### Searching single layers for a wanted effective hole mass

The question was which of 12 single layers had an effective hole mass of 0.34 mₑ, within 0.06 mₑ. We calculated the effective hole mass one candidate at a time, with rVV10 in the unnamed code.

The table shows the band gap of the candidates, as found in earlier calculations.

```
candidate   band gap (eV)
Al2Se5               1.43
GeSe                 1.23
MoO3                 1.76
GeS                  1.75
Ag2WSe4              1.10
Pt2Sn3S10            1.52
SnS2                 1.43
InS                  1.48
Sn4Se7S              0.64
WMoO6                1.23
PtSn2Se3S3           0.91
Tl2O                 0.96
```

We relied on a trend seen in single layers. Where the band gap was larger, the effective hole mass was mostly larger too. The next candidate was picked on that basis.

A first calculation on Al2Se5 gave an effective hole mass of 1.89 mₑ.

This was too high. We picked PtSn2Se3S3, with a smaller band gap of 0.91 eV. The result was 0.42 mₑ.

That was too high. So a crystal with a smaller band gap came next: Sn4Se7S, with 0.64 eV. It gave 0.37 mₑ.

That was within the tolerance, so this crystal was the one sought. No more crystals were tried.